Task: find the isotropic strain at which the volume per atom of BaZrO3 (cubic perovskite) reaches 14.1 Å³ within 0.1 Å³, using PBEsol calculations in the unnamed code. Runs are possible only at -3, -2.4, -1.8, -1.2, -0.6 and 0 %.

First, at -3 %, the result is 13.3 Å³.

Because a stretched lattice has more volume per atom, a value that is too low calls for -2.4 %. Result: 13.6 Å³.

A linear estimate puts the target at about -1.40 %, so -1.2 % is next and gives 14.1 Å³.

This lies within the tolerance. Done after three runs.

In order, the runs were as follows.

```
strain (%),volume per atom (Å³)
-3,13.3
-2.4,13.6
-1.2,14.1
```